For AlCo (Pmm2), the maximum atomic spin moment depends on the strain along [001] under uniaxial stress. Using PBE in Quantum ESPRESSO, we search for the strain along [001] under uniaxial stress that gives 1.330 μB, within 0.008 μB. Consider only -2.25, -1.5, -0.75 and 0 %, since runs at any other setting are not possible here.

Start with 0 %. The result is 1.371 μB. The first value is too high, and it was obtained at an end of the range. Only one direction is left. Setting −0.75 % gives 1.352 μB. A linear estimate based on the last two runs gives about −1.62 %. At −1.5 %, the nearest available setting, the result is 1.310 μB. The search ends without a setting that meets the target 1.330 μB. The results for the neighbouring settings −1.5 % and −0.75 % bracket it, yet both lie outside the tolerance. Setting −1.5 % comes closest, with 1.310 μB. By linear interpolation, the target would be reached at about −1.14 %.